Finding the pressure that gives BeTe (NiAs type) a chosen density

The density of BeTe (NiAs type) is to be brought to 6.539 g/cm³, within 0.060 g/cm³, by a suitable choice of pressure. The calculations use WC in GPAW. Runs are possible at 0, 5, 10 and 20 GPa, and not at any setting in between.

At 0 GPa, the first run yields 6.023 g/cm³. Here the value is too low, and pressure raises the density. This points to 10 GPa as the next setting, which yields 6.724 g/cm³. Since the results at 0 GPa and 10 GPa are on opposite sides of the target, a run at 5 GPa, which lies in between, follows. It gives 6.401 g/cm³. Since the results for 5 GPa and 10 GPa bracket 6.539 g/cm³ but neither is within the tolerance, no available setting meets the target. The closest result, 6.401 g/cm³, comes from 5 GPa. A linear estimate between the two puts the target at approximately 7.1 GPa.